# Adjusting thickness of a film with (100) faces to reach a target band gap in CdHgS2 (Pna2_1)

Calculations at the PBEsol level in VASP 6.6.1 are used here to find at which thickness of a film with (100) faces the band gap of CdHgS2 (Pna2_1) equals 1.108 eV, within 0.030 eV. The available settings are 3.6, 7.2, 10.8 and 14.3 Å, and runs at settings in between are not possible.

A first run at 10.8 Å comes out at 0.938 eV. As the value is below the target and the direction is not yet known, a run at 14.3 Å follows. The result is 0.796 eV. Next comes 7.2 Å, on the other side, because the last step moved away from the target. The result is 1.125 eV. Here the result falls within the tolerance around the target 1.108 eV, and the search ends.